For Al3As2P (Imm2), we look for the strain along [010] under uniaxial stress at which the minimum direct gap equals 1.558 eV within 0.006 eV. Each run uses LDA in CP2K. Our calculations admit no settings other than -2, -1, 0, +1 and +2 %.

The search opens with a run at 0 %. It yields 1.576 eV.

We are above the target but cannot yet tell which way to move, so we calculate at −2 % as well. This gives 1.600 eV.

Since the last change leads the wrong way, the next run goes to +1 % on the other side. It yields 1.545 eV.

The search ends without a setting inside the tolerance. The results for 0 % and +1 %, which are adjacent, bracket the target 1.558 eV. Of these, +1 % comes closest and gives 1.545 eV. Interpolating linearly between them yields about +0.6 % for the target.

The table below collects the runs just described and keeps the order in which they were carried out.

```
strain (%)  minimum direct gap (eV)
0                             1.576
−2                            1.600
1                             1.545
```